### Screening of films that contain titanium for density of states near the Fermi level

Calculations with PBEsol in the unnamed plane-wave code, made for one candidate at a time, are used to identify which of 10 films that contain titanium has a density of states near the Fermi level of 1.225 states/eV per atom, within 0.020 states/eV per atom.

Each candidate's mean nearest-neighbour distance, from earlier calculations, appears in the table below.

| candidate | crystal structure | film | mean nearest-neighbour distance (Å) |
|---|---|---|---|
| TiSi(010) | Pnma | 7.2 Å | 2.435 |
| Ti4MoN5(100) | C2/m | 17.2 Å | 2.029 |
| ZrTi4N5(100) | C2/m | 4.4 Å | 1.932 |
| Ti3CN2(100) | C2/m | 4.5 Å | 2.056 |
| Ti2VCN2(11-20) | P3m1 | 8.9 Å | 1.992 |
| TiTaCN(11-20) | R3m | 6.1 Å | 2.047 |
| HfTi4N4(001) | I4/m | 6.3 Å | 2.042 |
| Ti2InC(11-20) | P6_3/mmc | 7.8 Å | 2.264 |
| Ti4Al3(0001) | P6_3/m | 6.7 Å | 2.730 |
| HfTi2NbN4(010) | C2/m | 7.6 Å | 2.041 |

Previous results show a trend within films that contain titanium: a larger mean nearest-neighbour distance mostly goes with a higher density of states near the Fermi level. The search uses this to choose.

The first candidate is TiSi(010), with a calculated density of states near the Fermi level of 0.691 states/eV per atom. A larger mean nearest-neighbour distance is needed after this low result, and Ti4Al3(0001), at 2.730 Å, is calculated next, giving 1.228 states/eV per atom. With this value inside the tolerance, the search is complete after two runs.